Among 14 crystals that contain indium, a crystal with a formation energy of −0.8710 eV/atom, within 0.0600 eV/atom, was sought. The formation energy was calculated for one candidate at a time with PET-OMAD-S in UPET 0.3.1. Known values of the mean atomic mass for the candidates are as follows.

```
candidate           mean atomic mass (u)
Sc4AlInN6 (Cmmm)                   33.81
In4B2As5P (P1)                     73.87
InCuSn2P4 (I-4)                    67.46
AlGaInSb3 (P1)                     96.13
Al2In6AsP7 (P3m1)                  64.66
In2SbAs (I-42d)                   106.58
ZnInPTe (R3m)                      84.69
AlGaInAs3 (C222_1)                 72.72
Sc3InN4 (C2/m)                     38.21
Ga2In5As6P (R3m)                   85.29
GaInHgTe4 (I-4)                   127.93
In2CdSnAs3P (Cm)                   89.56
AlIn5N6 (P31m)                     57.09
YSc2In3N6 (I4mm)                   50.61
```

The choice of candidates relied on earlier results for crystals that contain indium, in which the formation energy is mostly higher where the mean atomic mass is higher.

The search starts with Ga2In5As6P, which gives −0.2102 eV/atom. This is above the target, so a crystal with a lower mean atomic mass was chosen next: YSc2In3N6, whose mean atomic mass is 50.61 u. It gives −0.8861 eV/atom. This crystal meets the criterion, and the search stops here.